The task is to find, among 10 crystals of space group Imm2 that contain oxygen, a crystal with a density of 5.4 g/cm³, to within 0.1 g/cm³. Each candidate is calculated separately with WC in SIESTA. Below, the candidates are listed with their known mean atomic mass.

| candidate | mean atomic mass (u) |
|---|---|
| Ti2NbSnO8 | 36.28 |
| ZrTi2SnO8 | 36.14 |
| LaYAl2O6 | 37.78 |
| BaSrPb2O6 | 73.53 |
| NaTi2O4 | 26.10 |
| LaLuAl2O6 | 46.38 |
| NaNO2 | 17.25 |
| LaScAl2O6 | 33.38 |
| HfTi2SnO8 | 43.41 |
| SiGe2SnO8 | 35.00 |

Earlier results for crystals of space group Imm2 that contain oxygen suggest a rule. Those with a higher mean atomic mass mostly show a higher density, and this steers the choice.

Starting with LaYAl2O6, we get 5.9 g/cm³. This is too high, so the next candidate has a lower mean atomic mass: LaScAl2O6, with 33.38 u. It gives 5.4 g/cm³. This is the crystal the search was looking for.